The search covers 8 crystals of three elements, looking for an elastic constant C33 of 296 GPa within 9 GPa, and each candidate is calculated individually with PET-OMAD-S in UPET.

The candidates and their mean nearest-neighbour distances, as obtained in earlier calculations, are as follows:

| candidate | mean nearest-neighbour distance (Å) |
|---|---|
| V2WC3 (P-62c) | 2.12 |
| Al4SbAs3 (I-42m) | 2.49 |
| CaCrO4 (I4_1/amd) | 1.76 |
| V6GePb (P-6m2) | 2.59 |
| Ca2PI (R-3m) | 2.95 |
| SrMg4Si3 (P4/mmm) | 2.72 |
| YSc3Sb4 (R-3m) | 2.93 |
| AlGa5Bi6 (P3m1) | 2.74 |

Among crystals of three elements, earlier results indicate that a larger mean nearest-neighbour distance usually goes with a lower elastic constant C33. That trend is used to guide the search. First up is YSc3Sb4, with a result of 98 GPa. The value falls short, so the next choice is V6GePb, whose mean nearest-neighbour distance of 2.59 Å is smaller. Its result is 297 GPa. This is the crystal we were looking for, so the search stops here.